We searched 11 films that contain zinc for one with a surface energy of 0.89 J/m², within 0.04 J/m². Each candidate was calculated in turn with r2SCAN+D3(BJ) in the unnamed code. The candidates and their mean nearest-neighbour distance, taken from earlier calculations, are given below.

\begin{tabular}{lrrr}
\hline
candidate & crystal structure & film & mean nearest-neighbour distance (Å) \\
\hline
ZnCd2Se2S(100) & I-4m2 & 10.5 Å & 2.47 \\
ZnGeO3(11-20) & R-3 & 5.0 Å & 1.85 \\
LiZnP(110) & half-Heusler & 18.3 Å & 2.43 \\
MgZn2Te3(100) & Imm2 & 10.9 Å & 2.63 \\
Zn2GeSnAs4(100) & I-4 & 14.4 Å & 2.44 \\
ZnAlInO4(11-20) & R3m & 4.9 Å & 1.88 \\
MgZn2N2(11-20) & P-3m1 & 9.9 Å & 1.93 \\
ZnSiN2(11-20) & P3m1 & 10.7 Å & 1.76 \\
Zn2Al7(10-10) & P-31m & 12.7 Å & 2.73 \\
Zn2SiO4(010) & Pbam & 14.0 Å & 1.83 \\
NaScZn4N4(100) & P2/m & 5.8 Å & 2.05 \\
\hline
\end{tabular}

Earlier results for films that contain zinc show that those with a larger mean nearest-neighbour distance mostly have a lower surface energy. We used this to guide the choice.

1. MgZn2Te3(100) was calculated first. It gives 0.45 J/m².
2. To raise the result, we chose LiZnP(110), whose mean nearest-neighbour distance is smaller (2.43 Å). This gives 0.92 J/m².

The result is within the tolerance, so the search ends with this crystal after two runs.